# Biaxial strain in the (0001) plane needed for the target density of CaPd4O8 (R-3m)

We look for the biaxial strain in the (0001) plane at which CaPd4O8 (R-3m) has a density of 5.709 g/cm³, within 0.009 g/cm³. All runs use LDA in SIESTA. The available settings are limited to -3, -1.5, 0 and +1.5 %.

Run 1 at −3 % gives 5.789 g/cm³. So far the result is too high, and stretching a crystal usually lowers its density. The search therefore moves to 0 %, giving 5.658 g/cm³. By a straight line through the last two points, the target lies near −1.2 %. At −1.5 %, the closest available, the result is 5.708 g/cm³. The result meets the target of 5.709 g/cm³ within tolerance, and the search is complete.